Determination of the biaxial strain in the (001) plane that gives Ga2TeSe2 (P1) a prescribed density

The aim is to establish the biaxial strain in the (001) plane for which the density of Ga2TeSe2 (P1) lies within 0.020 g/cm³ of 5.253 g/cm³. To this end, runs at several settings were made with SevenNet-l3i5+D3(BJ) in SevenNet 0.13.0. Calculations can be performed only at the following settings: -2.4, 0, +1.2 and +2.4 %.

At +1.2 %, the starting point, the result is 5.170 g/cm³. The value obtained so far is too low. Since stretching a crystal usually lowers its density, the next run is made at -2.4 %, which gives 5.469 g/cm³. Drawing a straight line through the two most recent results, one expects the target at roughly +0.2 %. At 0 %, the nearest setting to this, the value is 5.266 g/cm³. The result is thus close enough to the target, and the search is complete after three runs.